On the strain along [0001] under uniaxial stress at which ScGaO3 (R3c) attains a set volume per atom

For ScGaO3 (R3c), the strain along [0001] under uniaxial stress is varied until the volume per atom equals 10.523 Å³ within 0.008 Å³. All runs use PBEsol in Quantum ESPRESSO 7.5. Only the settings -3, -2, -1 and 0 % can be used for runs.

A first run at 0 % gives 10.583 Å³.

The value so far is too high. Since stretching a crystal usually gives it more volume, -2 % was run next. It gave 10.469 Å³.

A straight line through the two latest results meets the target at about -1.1 %. The setting -1 % is taken as nearest and gives 10.525 Å³.

This is within the tolerance of the target, and the search ends.